The question is which share of Fe replaced by Ni brings the density of FeB (Pnma) to 7.14 g/cm³, within 0.01 g/cm³. Calculations with PET-OMat-S in UPET 0.3.1 answer it. The available settings are 0, 25, 50, 75 and 100 %. No others can be run.

Starting at 75 % yields 7.16 g/cm³. Too high. A probe at 50 % is needed to find the direction. It yields 7.14 g/cm³. The value falls inside the tolerance. The search took two runs in all.